**Finding the right biaxial strain in the (001) plane for the in-plane stress of MnFe3Ni12 (P4/mmm)**

Our aim was to tune the biaxial strain in the (001) plane until the in-plane stress of MnFe3Ni12 (P4/mmm) came within 0.500 GPa of -4.914 GPa. All runs were done in the unnamed code with PBEsol. The runs were limited to -1.6, -0.8, +0.8 and +1.6 %, so no other settings were available to us.

At +1.6 %, the result is 4.166 GPa. Our current value is too high. From physics we expect that more stretching needs more tensile stress. Following that, we chose -0.8 %, and it gave -2.479 GPa.

Drawing a straight line through the last two results puts the target near -1.68 %, so we ran the closest available setting, -1.6 %, and got -5.191 GPa. This meets the target of -4.914 GPa within the tolerance, which ends the search.